For Sr2ZrNbO6 (P4/mmm), the question is which pressure yields a lattice parameter a of 4.052 Å within 0.004 Å. Calculations with PET-MAD-S 1.6, carried out in UPET, provide the answer. No settings other than 0, 3, 6 and 12 GPa were considered in the runs.

Starting at 0 GPa, the result is 4.095 Å. The current value is too high, and the physics offers a clear guide here: pressure usually shortens the lattice parameters. Following this, the search turns to 3 GPa, where the value is 4.071 Å. Fitting a straight line to the last two results gives an estimate of about 5.4 GPa. The nearest available choice is 6 GPa, where the calculation returns 4.050 Å. That result is close enough to the target, so no further runs are needed. In total the search took three runs.